This section describes a search among 10 crystals that contain phosphorus for a density of 5.94 g/cm³, with a tolerance of 0.08 g/cm³. Calculations are performed with PBEsol in VASP, one candidate at a time.

The following table gives the known mean atomic mass of every candidate.

```
candidate	structure	mean atomic mass (u)
Ga8Sb5P3	R3m	78.72
Al2SbP3	P1	44.77
LaNi2P2	I4/mmm	63.65
CdP2C	P-4m2	46.59
Zn2AsP3	P-6m2	49.77
GaP	rock salt	50.35
Ga2SbP3	Cmmm	59.02
ZnSiP2	I-42d	38.85
BaNi2P2	I4/mmm	63.33
Ga8Sb5P3	I-4m2	78.72
```

Candidates are selected using a trend found in earlier results for crystals that contain phosphorus: those with a higher mean atomic mass mostly have a higher density.

The search starts with CdP2C, which gives 4.67 g/cm³. This result is below the target, so a crystal with a higher mean atomic mass is taken next: LaNi2P2, whose mean atomic mass is 63.65 u. It gives 7.10 g/cm³. Drawing a straight line through the last two points, the target should sit near a mean atomic mass of 55.51 u. Ga2SbP3 is nearest among those left, with 59.02 u, and comes out at 4.86 g/cm³. A linear estimate from the last two results places the target near a mean atomic mass of 61.25 u. The closest remaining candidate is BaNi2P2, at 63.33 u, which yields 5.89 g/cm³. With this result inside the tolerance, the crystal is identified as the one sought, after four runs.